Screening crystals that contain cadmium for a chosen value of the volume per atom

The question here is which of 10 crystals that contain cadmium has a volume per atom of 22.31 Å³, within 0.60 Å³. The volume per atom is calculated for one candidate at a time with PBE in the unnamed code.

The following table gives the known mean atomic mass of every candidate.

| candidate | mean atomic mass (u) |
|---|---|
| Cd4Sn (P-43m) | 113.67 |
| Cd7S (P3m1) | 102.37 |
| BeCdS4 (I222) | 41.61 |
| Cd3N2 (P-3m1) | 73.05 |
| ZnCd2S3 (I-4m2) | 64.40 |
| CdSe (I-43m) | 95.69 |
| Zn2Cd3S5 (I-4m2) | 62.83 |
| MgCd5O6 (Pmmm) | 56.86 |
| ZnCd3Se2S2 (Pmn2_1) | 78.08 |
| BeCd2S3 (P6mm) | 55.00 |

Within crystals that contain cadmium, earlier results show that the volume per atom is mostly larger where the mean atomic mass is higher. This tendency guides the selection.

For MgCd5O6, the first candidate, the volume per atom comes out as 12.97 Å³.

The result is too low, so the next candidate should have a higher mean atomic mass: CdSe, at 95.69 u, which gives 37.84 Å³.

The last two results, joined by a straight line, point to a mean atomic mass of about 71.44 u. With 73.05 u, Cd3N2 comes closest of the remaining candidates. Its result is 15.71 Å³.

Drawing a straight line through the last two results places the target near a mean atomic mass of 79.80 u. The closest remaining candidate is ZnCd3Se2S2, with 78.08 u, which yields 26.19 Å³.

Taken together, the four runs narrow the expected mean atomic mass of the wanted crystal to the range between 73.05 u and 78.08 u, with 22.31 Å³ as the aim. None of the candidates not yet tried lies in that range, so the search stops here. The closest value obtained was 26.19 Å³, for ZnCd3Se2S2.